## Searching crystals that contain bismuth for a target formation energy

Using PBEsol in VASP, the formation energy is calculated candidate by candidate until one of the 8 crystals that contain bismuth comes within 0.08 eV/atom of -2.06 eV/atom.

For each candidate, the volume per atom is already known from earlier calculations:

| candidate | structure | volume per atom (Å³) |
|---|---|---|
| AlHgBiTe4 | I-4 | 34.24 |
| LaAl2BiO6 | I-42m | 10.73 |
| Ba2BiSbO6 | P4/mmm | 15.82 |
| Ga2Au2Bi3Sb | Pm | 24.77 |
| Al12BiSb4AsP6 | Cm | 24.25 |
| BiOF | P4/nmm | 14.33 |
| AlBiO4 | P3_121 | 15.33 |
| Zr2AuBiO6 | P4/mmm | 13.58 |

Earlier results for crystals that contain bismuth show that those with a larger volume per atom mostly have a higher formation energy. This guides the choice of candidates.

First in line is Ga2Au2Bi3Sb, with a formation energy of 0.00 eV/atom. Since the value is above the target, a candidate with a smaller volume per atom is chosen: LaAl2BiO6, at 10.73 Å³. Its result is -2.82 eV/atom. Following a straight line through the previous two results, a volume per atom of about 14.51 Å³ should hit the target. The candidate nearest to that is BiOF (14.33 Å³), giving -1.88 eV/atom. By a linear estimate from the last two results, the target corresponds to a volume per atom of about 13.64 Å³. Among those left, Zr2AuBiO6 is nearest with 13.58 Å³. It gives -2.12 eV/atom. The search ends here, since this crystal meets the target of -2.06 eV/atom.